Finding the right biaxial strain in the (100) plane for the maximum zone-centre phonon frequency without LO shift of CaCdF4 (P4/mmm)

For CaCdF4 (P4/mmm), we want a maximum zone-centre phonon frequency without LO shift of 374 cm⁻¹ (within 1 cm⁻¹) and ask which biaxial strain in the (100) plane gives it. Calculations with PBE in VASP were used to find out. Our choice was restricted to the settings we could actually run, which were -1.6, 0, +0.8 and +1.6 %.

We started at 0 % and got 381 cm⁻¹. The result is too high. With only one point the direction is unclear, so we checked -1.6 % as well: 387 cm⁻¹.

From a straight line through the last two runs we expect the target at about +1.87 %. The nearest setting is +1.6 %, giving 368 cm⁻¹. The linear estimate from the last two runs is about +0.59 %. We used +0.8 %, the nearest available setting, which gives 374 cm⁻¹. That lies within the tolerance of the target, so no more runs are needed.

Below is a table of all the runs mentioned above, kept in the order in which they were run.

```
strain (%)  max. phonon at Γ, no LO shift (cm⁻¹)
0                                            381
-1.6                                         387
1.6                                          368
0.8                                          374
```